I sought the thickness of a film with (010) faces at which the band gap of GaCuSeS (Cc) reaches 1.08 eV within 0.05 eV, using PBEsol calculations in VASP 6.6.1. Calculations can be carried out only at the following settings: 3.8, 7.7, 11.5 and 15.4 Å.

I began at 7.7 Å and obtained 1.23 eV. The result is too high, but one point cannot show the direction of change, so I added a run at 3.8 Å. This gave 2.01 eV. The last step moved the wrong way, so I next tried 11.5 Å, on the other side, which gave 1.07 eV. With this value inside the tolerance, I stopped the search after three runs in total.